### A chosen ionisation energy sought among films with (11-20) faces that contain arsenic

Among 10 films with (11-20) faces that contain arsenic, one with an ionisation energy of 5.085 eV, within 0.020 eV, was to be found. Candidates were calculated one at a time with PBE in VASP.

Listed below is the band gap of each candidate, taken from earlier calculations.

| candidate | crystal structure | film | band gap (eV) |
|---|---|---|---|
| GaAlAs2(11-20) | P3m1 | 10.1 Å | 1.344 |
| B2SbAs(11-20) | R3m | 7.2 Å | 0.358 |
| Ga4As3P(11-20) | R3m | 10.1 Å | 0.879 |
| Al2InSb2As(11-20) | P3m1 | 6.6 Å | 0.265 |
| Al4Sb2AsP(11-20) | R3m | 8.4 Å | 0.903 |
| Al2BAs3(11-20) | P3m1 | 5.8 Å | 0.198 |
| HgGeAsN(11-20) | P3m1 | 7.7 Å | 0.938 |
| Al2BiAs(11-20) | R3m | 8.6 Å | 0.736 |
| CdSiAs2(11-20) | R3m | 4.2 Å | 1.038 |
| AlInSbAs(11-20) | P3m1 | 6.6 Å | 0.768 |

Among films with (11-20) faces that contain arsenic, earlier results indicate that the ionisation energy is mostly higher where the band gap is larger. This served as a guide in the search. The first calculation was done for HgGeAsN(11-20) and gave an ionisation energy of 5.187 eV. The result exceeded the target, and AlInSbAs(11-20), whose band gap was 0.768 eV, was chosen for its smaller band gap. It gave 5.082 eV. This lies within the tolerance, and the search was stopped after two runs, with this crystal as the result.